One candidate at a time, calculations with PBE in VASP determine the density until one of 9 crystals with the Heusler structure that contain cobalt gives 7.152 g/cm³ within 0.100 g/cm³.

Below, the table shows the mean atomic mass of each candidate, available beforehand.

```json
[
  {"candidate": "AlCo2W", "mean atomic mass (u)": 82.17},
  {"candidate": "VCo2Si", "mean atomic mass (u)": 49.22},
  {"candidate": "AlFeCo2", "mean atomic mass (u)": 50.17},
  {"candidate": "VCo2Pb", "mean atomic mass (u)": 94.00},
  {"candidate": "FeCo2Ge", "mean atomic mass (u)": 61.59},
  {"candidate": "TiCo2Bi", "mean atomic mass (u)": 93.68},
  {"candidate": "VCo2Ge", "mean atomic mass (u)": 60.36},
  {"candidate": "VCo2Sn", "mean atomic mass (u)": 71.88},
  {"candidate": "GaCoW2", "mean atomic mass (u)": 124.08}
]
```

For crystals with the Heusler structure that contain cobalt, earlier results link a higher mean atomic mass to a higher density in most cases. The choice of the next candidate follows this trend. Starting with VCo2Ge, the search obtains 8.350 g/cm³. The value is too high, so VCo2Si, with a lower mean atomic mass of 49.22 u, comes next and gives 7.173 g/cm³. This crystal is the one the search looks for, so the search stops here.